### NaHO (P2_1/m): reaching a target volume per atom by varying the strain along [010] under uniaxial stress

The question here is at which strain along [010] under uniaxial stress the volume per atom of NaHO (P2_1/m) reaches 10.477 Å³, within 0.010 Å³. Calculations with PBEsol in Quantum ESPRESSO answer it. One thing to be aware of is that the setting cannot be varied freely. Runs are possible at -1.5, 0, +1.5 and +3 % and at no other values.

The first run, at +1.5 %, gives 10.567 Å³. The current result is too high, and stretching a crystal usually gives it more volume. Putting those two together, the next setting to try was 0 %. It gave 10.475 Å³.

That is close enough to 10.477 Å³, so no further runs were needed. An interpolation between the runs puts exactly 10.477 Å³ at about +0.03 %.